**Search among films that contain germanium for a target ionisation energy**

The question for this part of the work was which of 16 films that contain germanium reaches an ionisation energy of 4.605 eV, within 0.100 eV. We answered it with PBEsol calculations in Quantum ESPRESSO, one candidate after another. For each of the candidates, the mean nearest-neighbour distance is available from previous calculations, as shown below.

```
candidate          crystal structure    film  mean nearest-neighbour distance (Å)
PtGeSe(100)                   Pca2_1   9.0 Å                                2.410
Ge3N4(0001)                   P6_3/m   6.2 Å                                1.783
GeSnO4(100)                     Cmmm   6.5 Å                                1.893
Sc2GeTe3Se(100)                 Imm2  14.3 Å                                2.699
TiGeO4(001)                   I4_1/a  10.2 Å                                1.835
K2GeF6(10-10)                  P-3m1  14.6 Å                                2.029
Si2GeC(11-20)                   P3m1   3.4 Å                                1.920
SiGe2Pb(11-20)                  P3m1   8.3 Å                                2.480
Sc2HfGeO7(010)                    Cm   8.8 Å                                1.875
MgGeO3(001)                     Pnma   9.9 Å                                1.904
Al2SiGeO7(010)                    Cm   7.9 Å                                1.722
ZrGeO4(001)                   I4_1/a  10.5 Å                                1.833
Li2GeO3(100)                  Cmc2_1   9.6 Å                                1.796
Ge2SiN4(010)                  P2_1/m   7.6 Å                                1.742
CdGeN2(11-20)                   P3m1   4.9 Å                                1.896
Ti2NiPtGe2(11-20)                R3m   8.1 Å                                2.389
```

Earlier results for films that contain germanium show that those with a larger mean nearest-neighbour distance mostly have a lower ionisation energy, and this was used to guide the choice of candidates. Our starting point was K2GeF6(10-10), for which the calculation gave 7.359 eV. Since the value lay above the target, the next candidate was Sc2GeTe3Se(100), which has a larger mean nearest-neighbour distance of 2.699 Å, and its calculation returned 4.694 eV. The search therefore stopped with this crystal as the one being looked for.